**Finding the biaxial strain in the (11-20) plane at which Ag2Au3Pd4Sn3 (P-3m1) reaches a target volume per atom**

The question addressed here is which biaxial strain in the (11-20) plane brings the volume per atom of Ag2Au3Pd4Sn3 (P-3m1) to 17.300 Å³, to within 0.030 Å³, and it is answered by a series of PBEsol calculations with VASP. Only the settings -2.4, -1.2, 0, +1.2 and +2.4 % are admissible in the runs, which means that the search proceeds over these values alone.

We begin at 0 %, where the calculation yields 17.146 Å³. As the current result is too low and stretching a crystal usually gives it more volume, the search continues on the side this indicates, with +2.4 %. That run gives 17.477 Å³. Fitting a straight line to the last two results suggests a setting of about +1.1 %. The run at +1.2 %, which is closest to this estimate, gives 17.309 Å³. Since this falls inside the tolerance, the search ends, after three runs in total.